**Looking through crystals of space group R3m for a given maximum zone-centre phonon frequency without LO shift**

This entry records a search among 13 crystals of space group R3m for a maximum zone-centre phonon frequency without LO shift of 564.48 cm⁻¹, within 20.00 cm⁻¹. I run rev-vdW-DF2 in CP2K for one candidate at a time.

Each candidate is listed with its mean atomic mass, known beforehand.

```json
[
  {"candidate": "GeSb2Te3Se", "mean atomic mass (u)": 111.1},
  {"candidate": "InAlSb2", "mean atomic mass (u)": 96.3},
  {"candidate": "GeSnTeSe", "mean atomic mass (u)": 99.5},
  {"candidate": "SrSnS3", "mean atomic mass (u)": 60.5},
  {"candidate": "BiSbSe3", "mean atomic mass (u)": 113.5},
  {"candidate": "RuPbN2", "mean atomic mass (u)": 84.1},
  {"candidate": "Zn2TeS", "mean atomic mass (u)": 72.6},
  {"candidate": "LiInTe2", "mean atomic mass (u)": 94.2},
  {"candidate": "LiCSN", "mean atomic mass (u)": 16.3},
  {"candidate": "GaGe2SbTe5", "mean atomic mass (u)": 108.3},
  {"candidate": "Zn2Cd2Te3Se", "mean atomic mass (u)": 102.2},
  {"candidate": "ZnPb3Se3S", "mean atomic mass (u)": 119.5},
  {"candidate": "Al2TeC", "mean atomic mass (u)": 48.4}
]
```

Earlier results for crystals of space group R3m show that those with a higher mean atomic mass mostly have a lower maximum zone-centre phonon frequency without LO shift. I use this to guide the choice.

1. The first candidate is LiCSN, and its maximum zone-centre phonon frequency without LO shift comes out as 2134.95 cm⁻¹.
2. Too high, so I move to a higher mean atomic mass and pick Zn2Cd2Te3Se (102.2 u). The result is 220.11 cm⁻¹.
3. Drawing a straight line through the two most recent results, the target corresponds to a mean atomic mass of roughly 86.8 u. Of the candidates left, RuPbN2 (84.1 u) is nearest, and its result is 567.77 cm⁻¹.

So this is the one, found after three runs.